Calculations with MACE-MPA-0 in MACE 0.3.16, made for one candidate at a time, are to find which of 11 crystals that contain magnesium has a shear modulus of 66 GPa, within 2 GPa.

The formation energy of every candidate is known from previous calculations and is collected in the following table.

| candidate | structure | formation energy (eV/atom) |
|---|---|---|
| Mg2PCl | P-6m2 | -0.9796 |
| MgZrN2 | P3m1 | -1.3053 |
| MgZnCd2S4 | P222_1 | -0.8775 |
| Mg2Zn2Ge3SnO12 | R3 | -1.9700 |
| MgGeAsP | I2_12_12_1 | -0.2880 |
| MgSc2ZrO6 | P2_1/c | -3.3778 |
| Mg4SiGeO8 | P3m1 | -2.6668 |
| MgSiSeC | R3m | 0.1138 |
| Mg3Te2Se | Imm2 | -1.0143 |
| MgZn2S3 | P3m1 | -1.0073 |
| MgScAu6 | P-6m2 | -0.4908 |

Previous results for crystals that contain magnesium show formation energy and shear modulus mostly moving in opposite directions, those with a higher formation energy having a lower shear modulus. This guides the selection.

1. First, MgGeAsP is calculated. Its shear modulus comes out as 22 GPa.
2. This is too low, so a crystal with a lower formation energy comes next: Mg2Zn2Ge3SnO12, with a formation energy of -1.9700 eV/atom. It gives 68 GPa.

It is thus the crystal that was looked for.